The aim is to identify which of 13 films with (100) faces has an ionisation energy of 6.94 eV, within 0.10 eV. The ionisation energy is calculated for one candidate at a time with r2SCAN in VASP.

For each candidate, the mean nearest-neighbour distance has been obtained in earlier calculations. These values are listed here.

| candidate | crystal structure | film | mean nearest-neighbour distance (Å) |
|---|---|---|---|
| ZrTiO4(100) | Pmma | 7.8 Å | 1.928 |
| Ga2AsN(100) | Pmn2_1 | 5.4 Å | 2.042 |
| Ga5P4N(100) | Imm2 | 5.6 Å | 2.169 |
| GaB2As3(100) | Imm2 | 5.4 Å | 2.119 |
| Pb2SeS(100) | P4/nmm | 8.5 Å | 2.796 |
| BSbO4(100) | I-4 | 7.2 Å | 1.519 |
| MgSb2O6(100) | P4_2/mnm | 7.0 Å | 1.947 |
| GaAlAs2(100) | Pmn2_1 | 6.0 Å | 2.439 |
| La2BiN(100) | P4/nmm | 4.8 Å | 2.482 |
| Sr4MgZnN4(100) | Cmmm | 8.1 Å | 2.164 |
| Hg3Te2Se(100) | I-4m2 | 9.0 Å | 2.701 |
| Zn2AgBO4(100) | I-42m | 4.7 Å | 1.714 |
| Zn3Se2S(100) | Cmc2_1 | 5.9 Å | 2.355 |

The choice of candidates is guided by earlier results for films with (100) faces, in which a larger mean nearest-neighbour distance mostly goes with a lower ionisation energy.

A first calculation for GaB2As3(100) gave an ionisation energy of 5.55 eV. Being below the target, the result points to a smaller mean nearest-neighbour distance. For Zn2AgBO4(100) (mean nearest-neighbour distance 1.714 Å), the calculation gave 6.48 eV. As the last result is too low, BSbO4(100), with a smaller mean nearest-neighbour distance (1.519 Å), was calculated next and gave 6.85 eV. The target of 6.94 eV is thereby met within the tolerance, and this crystal is identified as the one sought.